Target minimum direct gap of Cd3PbSe2S2 (Cm): scan over biaxial strain in the (100) plane

The aim was to find the biaxial strain in the (100) plane at which the minimum direct gap of Cd3PbSe2S2 (Cm) reached 1.263 eV, within 0.002 eV. This was answered with PBEsol calculations in VASP. Runs were possible only at the following settings: -2, -1, 0, +1 and +2 %.

A first run at 0 % gave 1.258 eV.

The result fell short of the target, but a single run gave no direction. A second run at -2 % gave 1.309 eV.

Since the target fell between the runs at -2 % and 0 %, -1 % was tried next and gave 1.269 eV.

The search ended without a match. The settings -1 % and 0 % are neighbours, and their results bracketed 1.263 eV, yet both fell outside the tolerance. The nearest was 0 %, at 1.258 eV. Linear interpolation between them placed the target at about -0.5 %.

Each run described above appears below, in the order in which it was made.

<table>
<tr><th>strain (%)</th><th>minimum direct gap (eV)</th></tr>
<tr><td>0</td><td>1.258</td></tr>
<tr><td>-2</td><td>1.309</td></tr>
<tr><td>-1</td><td>1.269</td></tr>
</table>